## How the biaxial strain in the (0001) plane controls the maximum zone-centre phonon frequency without LO shift of Al3Ga3SbAs5 (P3m1)

Our question concerns Al3Ga3SbAs5 (P3m1): what biaxial strain in the (0001) plane brings its maximum zone-centre phonon frequency without LO shift to 387.7 cm⁻¹, give or take 0.7 cm⁻¹? To find out, we run r2SCAN calculations in the unnamed code. Only -2, -1, 0, +1 and +2 % are available as settings for the runs, and any answer must be chosen from among them.

At +1 %, where we start, the calculation gives 376.8 cm⁻¹. That is below the target, but one point is not enough to know in which direction to move. A second run at -1 % gives 383.8 cm⁻¹. A straight line through the last two runs reaches the target at about -2.1 %. The nearest available setting is -2 %, and it gives 387.9 cm⁻¹. Since the value now falls within the tolerance, no further runs are needed, and the search finishes after three runs.